## Searching among crystals that contain magnesium for a chosen static permittivity

The task is to pick, from 12 crystals that contain magnesium, a crystal with a static permittivity of 8.75 within 0.30. We calculate the static permittivity with PBEsol in Quantum ESPRESSO 7.5, one candidate at a time. We begin from the band gap of each candidate, known from earlier calculations and shown in the table below.

```
candidate,band gap (eV)
MgSiAs2 (Pna2_1),1.341
RbMgF3 (cubic perovskite),7.130
CsKMgTe2 (P-4m2),1.294
Mg2ScSe3F (P-6m2),1.501
Mg2SnF6 (P-62m),3.866
MgS (zinc blende),3.329
Mg3CdF8 (C2/m),5.170
Mg3ZnCd2Se3S3 (P31m),1.535
MgSe (wurtzite),2.530
CaMgTe2 (P3m1),2.262
Mg2ZnO3 (Immm),2.836
MgBeSe2 (P3m1),2.558
```

For crystals that contain magnesium, a larger band gap mostly goes with a lower static permittivity, as earlier results show. We use this to choose among the candidates.

We begin with MgS, which gives 6.70. The result is too low. Following the rule of thumb, we pick MgBeSe2, which has a smaller band gap of 2.558 eV, and obtain 8.22. Joining the two most recent results by a straight line, the target should lie at a band gap of roughly 2.289 eV. We therefore try CaMgTe2 (2.262 eV) and obtain 7.50. The result for CaMgTe2 moved away from the target, against the rule of thumb, so the band gap is evidently not all that matters. Being below the target, this points to a smaller band gap, so we try Mg3ZnCd2Se3S3 at 1.535 eV. It yields 8.57. This is the crystal that was sought, so the search ends here.